The question here is at which number of layers the electron affinity of BAs (P6_3/mmc) reaches 4.94 eV, within 0.04 eV, and we answer it with r2SCAN calculations in GPAW 26.7.0. Structure relaxation was done separately with rev-vdW-DF2 before the calculations shown here. The calculations can only be carried out at 1, 2, 3 and 4 layers, so the answer has to come from among these settings.

Starting from 2 layers, the result is 4.73 eV.

That is below the target. To see which way the value moves, we also ran at 3 layers and obtained 4.95 eV. With that, the result sits within the tolerance of the target, and the search closes after two runs.